At which pressure does the mean nearest-neighbour distance of ScTaNb2Mn2 (Imm2) come to 2.555 Å, within 0.001 Å? This was answered with PET-OMAD-S calculations in UPET 0.3.1. Runs were possible only at 0, 5, 10 and 15 GPa.

At 10 GPa, the first run gave 2.547 Å.
The last value came out too low. As pressure usually brings the atoms closer together, the appropriate side was clear, and 0 GPa produced 2.566 Å.
From a straight line through the last two points, the target lay at about 5.8 GPa. A run at the nearest available setting, 5 GPa, returned 2.555 Å.
That met the target of 2.555 Å within the tolerance, which closed the search.